For ZrHfNbN3 (P-3m1), the biaxial strain in the (0001) plane is sought at which the strain normal to the plane equals -1.5 % to within 0.3 %. Each run uses PET-OMat-S in UPET 0.3.1. The available settings are limited to -3, -1.5, +1.5 and +3 %.

At -1.5 %, the first run yields 1.7 %. It is known that a crystal that is stretched in a plane usually gets thinner across it. With the value so far too high, the search moves to +3 %, which yields -2.8 %. A straight line through the two latest runs meets the target at roughly +1.7 %. The next run is therefore at +1.5 %, the nearest available setting, giving -1.5 %. The result lies within the tolerance, so the search stops here.

Below, the runs described in this section are listed in the order of execution.

```
strain (%)  normal strain (%)
-1.5                      1.7
3                        -2.8
1.5                      -1.5
```